**Density of LiVGaS4 (Imma) as a function of biaxial strain in the (100) plane, and where it meets the target**

At what biaxial strain in the (100) plane does the density of LiVGaS4 (Imma) come to 3.323 g/cm³, within 0.004 g/cm³? The runs below, done with PBEsol in GPAW, answer this. I should say that runs are possible at 0, +1, +2 and +3 % and at nothing in between.

At 0 %, the first calculation gave 3.377 g/cm³.
Up to now the value is too high. It is known that stretching a crystal usually lowers its density. Following that, the search moves on to +2 %, where the result is 3.324 g/cm³.
This result is close enough to 3.323 g/cm³, so no further runs are needed. The search took two runs in total.